In this exercise we search among 10 crystals of space group Immm for one whose formation energy is −2.0477 eV/atom within 0.0600 eV/atom. Each candidate is calculated in turn with PBE in Quantum ESPRESSO 7.5.

For each candidate, the mean nearest-neighbour distance has been calculated before, and we gather these values in the table below.

| candidate | mean nearest-neighbour distance (Å) |
|---|---|
| Sr2PdO3 | 2.189 |
| TaNb2P3 | 2.497 |
| HfTa3O8 | 2.037 |
| Hf2SiGeO8 | 1.884 |
| TiGe3O8 | 1.910 |
| HfV3O8 | 1.945 |
| Lu2Sc3N5 | 2.280 |
| Zr2NbN3 | 2.255 |
| Zr2VCN2 | 2.218 |
| HfNb3O8 | 2.051 |

Earlier results give a useful hint here. For crystals of space group Immm, a larger mean nearest-neighbour distance mostly goes together with a higher formation energy, so we can use the mean nearest-neighbour distance of each candidate to guide the choice.

1. First we calculate TaNb2P3 and obtain a formation energy of −0.5826 eV/atom.
2. The value lies above the target, so the next candidate should have a smaller mean nearest-neighbour distance. We take HfNb3O8, with 2.051 Å, and obtain −2.6915 eV/atom.
3. A linear estimate from the last two points places the target at a mean nearest-neighbour distance of roughly 2.187 Å. We therefore take Sr2PdO3 (2.189 Å), the nearest of those left, and obtain −2.0406 eV/atom.

Sr2PdO3 meets the target with −2.0406 eV/atom, after three runs.